## Finding the share of B replaced by Ga that gives InBSb2 (P3m1) a desired mean nearest-neighbour distance

For InBSb2 (P3m1), the share of B replaced by Ga is sought at which its mean nearest-neighbour distance comes to 2.5098 Å, within 0.0100 Å, by means of PET-OMAD-S calculations performed with UPET. Calculations are available only at 0, 25, 50, 75 and 100 %, so the answer can be given only in terms of these settings.

The search begins at 100 %, where the calculation yields 2.6978 Å.

The opening run used a setting at the limit of the range, and its value turned out to be too high. This left only one side of the range open, so the search moved on to 50 %, where the value was 2.5157 Å. This lies within the tolerance of the target, and the search therefore ends here.